Calculations with MEAM, performed in LAMMPS, are used to find the pressure at which Cu3Pt (Cu3Au type) has a mean nearest-neighbour distance of 2.608 Å, allowing a deviation of 0.002 Å. Calculations are available only at the settings 0, 2.5, 5 and 7.5 GPa.

At 0 GPa, the first calculation yields 2.620 Å. The value so far is too high. Since pressure usually brings the atoms closer together, the next run used 5 GPa, which gave 2.595 Å. From the last two runs, a linear estimate puts the target at roughly 2.4 GPa. At 2.5 GPa, the nearest setting available, the result is 2.607 Å. This is close enough to the target of 2.608 Å, and the search stops.